### Matching a required bulk modulus within crystals of space group Cm that contain boron

Out of 13 crystals of space group Cm that contain boron, I want one whose bulk modulus comes to 336.3 GPa within 9.0 GPa. The calculations use MACE-MPA-0 in MACE, and I do them for one candidate at a time.

Earlier calculations give the formation energy for each candidate, as follows.

| candidate | formation energy (eV/atom) |
|---|---|
| Fe4Ni3PdB8 | -0.232 |
| GaB5Sb5As | 0.321 |
| FePtB | -0.125 |
| Al2BSb2As | 0.004 |
| B6PN5 | -0.722 |
| Ta3V3B8 | -0.788 |
| InB5N6 | -0.742 |
| B4PN3 | -0.526 |
| GaInBP3 | -0.062 |
| ScBAs2 | -0.416 |
| GaInBSb3 | 0.175 |
| AlGa4BP6 | -0.320 |
| ScBP2 | -0.547 |

Earlier results for crystals of space group Cm that contain boron show that those with a higher formation energy mostly have a lower bulk modulus. This relation guides the choice among the candidates. For GaB5Sb5As, the first candidate, I get 98.6 GPa. The value lies below the target, which points to a lower formation energy. The next candidate is ScBP2, with -0.547 eV/atom, and it yields 75.5 GPa. With ScBP2 the result moved away from the target. So formation energy alone does not settle it, and I continue. Since the result is below the target, I picked a crystal with a lower formation energy: Ta3V3B8, at -0.788 eV/atom. It gives 338.7 GPa. This is the crystal I was looking for, so the search ends here.